# Films that contain lead screened for a target band gap

The question is this. Which of 13 films that contain lead has a band gap of 1.816 eV, within 0.100 eV? The band gap is calculated for one candidate at a time, with PBEsol in VASP.

Earlier calculations give the mean nearest-neighbour distance for every candidate. The following table lists them.

<table>
<tr><th>candidate</th><th>crystal structure</th><th>film</th><th>mean nearest-neighbour distance (Å)</th></tr>
<tr><td>Cd2SnPb3Te6(110)</td><td>–</td><td>10 Å, Cd at the surface</td><td>3.082</td></tr>
<tr><td>WPb2(0001)</td><td>P6_222</td><td>10.1 Å</td><td>2.836</td></tr>
<tr><td>Pb6SeS5(10-10)</td><td>P-3m1</td><td>3.6 Å</td><td>2.632</td></tr>
<tr><td>PbO2(100)</td><td>rutile</td><td>5.0 Å</td><td>2.132</td></tr>
<tr><td>WPbO4(001)</td><td>I4_1/a</td><td>6.0 Å</td><td>1.929</td></tr>
<tr><td>Pb3C3S2O7(010)</td><td>–</td><td>8 Å, S at the surface</td><td>1.581</td></tr>
<tr><td>CsPbBr3(100)</td><td>I4/mcm</td><td>12.2 Å</td><td>3.039</td></tr>
<tr><td>Sn3PbO8(100)</td><td>Cmmm</td><td>3.4 Å</td><td>2.055</td></tr>
<tr><td>MoPbO4(001)</td><td>I4_1/a</td><td>6.0 Å</td><td>1.892</td></tr>
<tr><td>CdPbTeS(11-20)</td><td>R3m</td><td>6.3 Å</td><td>2.661</td></tr>
<tr><td>SnPbOF2(100)</td><td>Pmmn</td><td>8.0 Å</td><td>2.231</td></tr>
<tr><td>Pb3SeS2(001)</td><td>Immm</td><td>6.3 Å</td><td>2.917</td></tr>
<tr><td>Pd3Sn10Pb2(110)</td><td>–</td><td>8 Å, Pb at the surface</td><td>2.702</td></tr>
</table>

Among films that contain lead, a larger mean nearest-neighbour distance mostly goes with a smaller band gap. We use this to guide the search.

First, WPbO4(001) is calculated. Its band gap is 2.631 eV. Too high. We move to a larger mean nearest-neighbour distance and select SnPbOF2(100), with 2.231 Å. There the value is 2.607 eV. The value is too high. A larger mean nearest-neighbour distance is called for, so CdPbTeS(11-20) comes next (2.661 Å). The result is 1.764 eV. The search is complete after three runs. This is the crystal sought.